Exercise: which of 11 crystals of space group Cmcm has a maximum zone-centre phonon frequency without LO shift of 120.6 cm⁻¹, within 30.0 cm⁻¹? The maximum zone-centre phonon frequency without LO shift is calculated with PBEsol in VASP 6.6.1, one candidate at a time.

Start from mean nearest-neighbour distance, known for each candidate from earlier calculations.

```
candidate  mean nearest-neighbour distance (Å)
Rh2W                                      2.67
LaPd                                      3.00
HfAl                                      2.74
CaSi                                      2.74
Li2SeO4                                   1.76
VGaO4                                     1.75
CsLiO                                     2.14
ZrPt                                      2.75
CuAuTe                                    2.56
RbAuSe                                    2.76
CsAg2I3                                   2.98
```

For crystals of space group Cmcm, earlier results show that those with a larger mean nearest-neighbour distance mostly have a lower maximum zone-centre phonon frequency without LO shift, so the choice follows mean nearest-neighbour distance. Calculating CsAg2I3 first yields a maximum zone-centre phonon frequency without LO shift of 153.2 cm⁻¹. Too high, so the next pick has a larger mean nearest-neighbour distance: LaPd, 3.00 Å, giving 125.2 cm⁻¹. The search ends here: this crystal is the one sought, after two runs.